## Search over biaxial strain in the (001) plane for a target density in SrNb2O6 (P4/mmm)

This search looks for the biaxial strain in the (001) plane at which SrNb2O6 (P4/mmm) has a density of 4.74 g/cm³, within 0.01 g/cm³. Each run uses PET-OMat-S in UPET. Runs are available only at 0, +0.75, +1.5 and +2.25 %.

The first setting is 0 %. It gives 4.76 g/cm³.

So far the result is too high. Because stretching a crystal usually lowers its density, the search moved to +0.75 %. That run gave 4.71 g/cm³. The search ends without a match. The target of 4.74 g/cm³ falls between the results for 0 % and +0.75 %. These are adjacent settings. Neither is within the tolerance. 0 % comes closest, at 4.76 g/cm³. Interpolating linearly gives about +0.30 %.